The question: at which pressure does the minimum direct gap of InP (zinc blende) reach 0.562 eV, within 0.030 eV? Calculations with PBEsol in VASP 6.6.1 answer it. Runs are available only at 0, 2, 4 and 8 GPa.

The starting point is 2 GPa. There the value is 0.716 eV.

Too high so far. We cannot yet tell which way to move. The second run, at 4 GPa, yields 0.849 eV.

By a linear estimate, the target lies at about −0.3 GPa. The nearest setting available is 0 GPa, which yields 0.566 eV.

The target was 0.562 eV. This result lies within the tolerance, so we stop after three runs.